# On the share of Na replaced by Li required for a given mean nearest-neighbour distance of NaBr (rock salt)

For NaBr (rock salt), the share of Na replaced by Li is sought at which the mean nearest-neighbour distance comes to 2.97 Å, within 0.01 Å. Each run is a calculation with PET-OMAD-S in UPET. The set of settings at which calculations were possible is limited to 0, 25, 50, 75 and 100 %.

At 100 %, the initial run yields 2.71 Å.
A value that is too low at an extreme setting leaves only one direction open. Accordingly, 75 % was examined next, and it gave 2.79 Å.
A straight line through the last two results reaches the target at about 19 %. The nearest available setting is 25 %, which gives 2.91 Å.
Since the last step fell short, the next run proceeds further in the same direction, to 0 %. It gives 2.97 Å.
This value meets the target of 2.97 Å within the tolerance, so no further runs are required.